The aim here is to find the shear strain between [001] and [010] that gives Al2Ga2AsP3 (Amm2) a band gap of 1.647 eV, within 0.007 eV. I ran the calculations with SCAN in GPAW. The settings are limited to 0, +1.8, +3.6 and +5.4 %, so any run has to use one of them.

The first run, at +3.6 %, gave 1.528 eV. The value is too low, and one run alone does not show the direction. A second run at +5.4 % gave 1.373 eV. Drawing a straight line through the last two results, I expected the target near +2.2 %. The closest setting I could use was +1.8 %, which gave 1.651 eV. Since this lies within the tolerance, no further runs were needed. The search took three runs in total.